Screening crystals of space group Imm2 by volume per atom

Problem: which of 8 crystals of space group Imm2 has a volume per atom of 9.4 Å³, within 0.6 Å³? The volume per atom is calculated with PET-MAD-S 1.6+D3(BJ) in UPET, one candidate at a time.

The table gives the known mean atomic mass of the candidates:

| candidate | mean atomic mass (u) |
|---|---|
| Zn2CdO3 | 48.53 |
| W3MoSe2S6 | 83.15 |
| Zn2CdSe3 | 80.01 |
| HfSi2GeO8 | 36.27 |
| Zn2CdS3 | 56.56 |
| Mo2TeSe3 | 92.74 |
| In3Sb2P | 103.16 |
| In5As3P2 | 86.08 |

Earlier results for crystals of space group Imm2 show that those with a higher mean atomic mass mostly have a larger volume per atom. This guides the choice of the next candidate. First comes Zn2CdS3. Its volume per atom is 21.0 Å³. That is too high, so a crystal with a lower mean atomic mass comes next: HfSi2GeO8, with a mean atomic mass of 36.27 u. It gives 9.3 Å³. Here the crystal meets the target of 9.4 Å³, and no further candidates need checking.